At which pressure does the mean nearest-neighbour distance of WMo3Se2S6 (Cm) come to 2.415 Å, within 0.001 Å? Calculations with r2SCAN+D3(BJ), carried out in GPAW 26.7.0, are used to answer this. Runs are possible at 0, 1.5, 3 and 6 GPa, and at no intermediate or other setting.

The first run, at 6 GPa, gives 2.402 Å.

The current value is too low. It is known that pressure usually brings the atoms closer together, so the search continues with 1.5 GPa, which yields 2.415 Å. The result agrees with the target of 2.415 Å within the tolerance, so the search is complete after two runs.